Effect of pressure on the volume per atom of V2CO (R-3m)

The search determines the pressure at which the volume per atom of V2CO (R-3m) reaches 9.02 Å³ to within 0.01 Å³, using PBEsol calculations in GPAW 26.7.0. Results are available solely for 0, 1.5, 3 and 6 GPa.

A first calculation at 0 GPa yields 9.07 Å³. The result is too high, and because pressure lowers the volume per atom, the correction points toward 1.5 GPa. The run there gives 9.02 Å³. As this lies within the tolerance, no further runs are needed. The search took two runs.